### Searching among crystals of space group P4/mmm for a given elastic constant C12

We now seek, among 10 crystals of space group P4/mmm, a crystal with an elastic constant C12 of 42 GPa, allowing 6 GPa. The elastic constant C12 is obtained with PET-MAD-S 1.6 in UPET 0.3.1 for one candidate after another.

The following table gives, for each candidate, the formation energy obtained in earlier calculations.

```
candidate   formation energy (eV/atom)
Al5PtW2                          -0.17
LiCuCl2                          -1.25
Rb2CdPbBr6                       -1.52
HgSnPb2Te4                       -0.33
Ti3Ru2W                          -0.56
NbIrRu2                          -0.37
SnPbTeS                          -0.41
TlPt5Pb                          -0.04
ScH2F                            -1.53
Zr2TiZn                          -0.12
```

The choice is guided by what earlier results show for crystals of space group P4/mmm: a higher formation energy usually comes with a higher elastic constant C12.

First we calculate Zr2TiZn, which gives 66 GPa.

The result lies above the target. We therefore turn to a crystal with a lower formation energy, namely HgSnPb2Te4 (-0.33 eV/atom), and obtain 40 GPa.

The result meets the target of 42 GPa within the tolerance, and this crystal is the one sought.